The aim here is to find the pressure at which AlFe3 (Fm-3m) has a lattice parameter a of 5.638 Å, within 0.005 Å. The lattice parameter a was calculated with WC in GPAW. The setting can take only the values 0, 2.5, 5 and 10 GPa, and no other values were available for the calculations.

We started at 0 GPa, which gives 5.687 Å. Our value is too high. We know that pressure usually shortens the lattice parameters, so the next setting to try is 2.5 GPa, and it yields 5.662 Å.

A straight line through the last two runs reaches the target at about 4.9 GPa. The nearest available setting is 5 GPa, which gives 5.638 Å. That result lies within the tolerance, so the search stops after three runs.